The runs below search 14 films with (11-20) faces for one whose surface energy is 0.48 J/m², allowing 0.09 J/m² either way. Each run covers one candidate and uses SevenNet-l3i5 in SevenNet 0.13.0.

Listed below is the mean nearest-neighbour distance for each candidate, known from calculations carried out earlier.

| candidate | crystal structure | film | mean nearest-neighbour distance (Å) |
|---|---|---|---|
| Cs2O(11-20) | R-3m | 6.4 Å | 2.645 |
| InAlSb2(11-20) | P3m1 | 8.9 Å | 2.718 |
| MgSiO3(11-20) | R-3 | 7.1 Å | 1.779 |
| Ga3AsPN(11-20) | P3m1 | 5.6 Å | 2.151 |
| ZrHfCN(11-20) | P3m1 | 4.8 Å | 2.175 |
| Sn2TeSe(11-20) | R-3m | 10.8 Å | 2.938 |
| MnCdTe2(11-20) | R3m | 9.2 Å | 2.735 |
| Si2GeC(11-20) | R3m | 6.9 Å | 2.012 |
| YScO3(11-20) | R3c | 11.1 Å | 2.101 |
| MgGeO3(11-20) | R-3 | 9.9 Å | 1.896 |
| AlBAs2(11-20) | R3m | 16.7 Å | 2.192 |
| GaSb(11-20) | wurtzite | 4.3 Å | 2.628 |
| AlCuO2(11-20) | P6_3/mmc | 5.7 Å | 1.823 |
| NbVC(11-20) | P3m1 | 4.5 Å | 2.023 |

Within films with (11-20) faces, previous results show an opposite trend between the two properties: as the mean nearest-neighbour distance increases, the surface energy mostly decreases. The next candidate is chosen with this in mind. MgSiO3(11-20) is calculated first, with a result of 1.33 J/m². To bring the result down, the search picks a crystal with a larger mean nearest-neighbour distance: Ga3AsPN(11-20) (2.151 Å). It gives 0.43 J/m². This crystal fits the search, and no further candidates are needed.